Here we ask which of 14 crystals of four elements comes within 0.10 eV of a minimum direct gap of 0.76 eV. Calculations with PBEsol in GPAW are run for one candidate after another. From earlier calculations, we already know the mean nearest-neighbour distance of each candidate. The table below lists these values.

```
candidate,structure,mean nearest-neighbour distance (Å)
AlCuSeS,Cc,2.303
Sn3TeSe4S,Cm,2.680
MgZrTa2O8,P2,1.956
YScAl2O6,P4/mmm,1.970
Rb2TaNbO6,Pmm2,2.096
Ba2YTaO6,Fm-3m,2.214
InAgGe2O6,R-3,2.005
MgZnSi2N4,Pc,1.825
SiGe2SnO8,Immm,1.855
Al2In2AsP3,Amm2,2.433
Zn2CdTe2Se,I-4m2,2.582
Mg2Cd2TeS3,P3m1,2.522
MgSiSeC,R3m,2.016
CaGeCS,Pmm2,2.184
```

Earlier results show that, for crystals of four elements, the minimum direct gap is mostly smaller where the mean nearest-neighbour distance is larger. This is the rule we use to pick candidates.

We begin with Ba2YTaO6, which gives 3.37 eV.

The result is above the target. We therefore move to a larger mean nearest-neighbour distance and try Sn3TeSe4S (2.680 Å), which gives 0.65 eV.

A straight line through the last two results puts the target at a mean nearest-neighbour distance of about 2.661 Å. Of the candidates left, Zn2CdTe2Se comes nearest (2.582 Å), and it gives 0.79 eV.

With that, this crystal meets the target of 0.76 eV, and no further candidates need checking.